Setting the ionisation energy of CaH2O2 (P-3m1) by varying the number of layers

Using VASP with PBE+D3(BJ), runs at several settings were made to find the number of layers at which the ionisation energy of CaH2O2 (P-3m1) is 4.816 eV, within 0.005 eV. Only the settings 1, 2, 3 and 4 layers were available for the runs.

I started with a run at 1 layer, which gives 4.886 eV. Run one used an end setting and came out too high. That leaves settings on one side only. Next is 2 layers, which gives 4.818 eV. This meets the target: at 2 layers the result is 4.818 eV, after two runs in total.